Determination of the pressure that gives WGe2 (I4/mmm) the required density

The aim is to find the pressure at which the density of WGe2 (I4/mmm) reaches 12.230 g/cm³, within 0.020 g/cm³. This is determined by calculations with PET-MAD-S 1.6 in UPET 0.3.1. Calculations are available only at the following settings: 0, 1.5, 3 and 4.5 GPa.

An initial calculation at 0 GPa yields 12.127 g/cm³. The present value is too low. As pressure raises the density, the appropriate next setting is 1.5 GPa. The calculation at this setting gives 12.233 g/cm³. As this lies within the tolerance, the search terminates here. Interpolation between the calculated points places the exact value of 12.230 g/cm³ at approximately 1.46 GPa.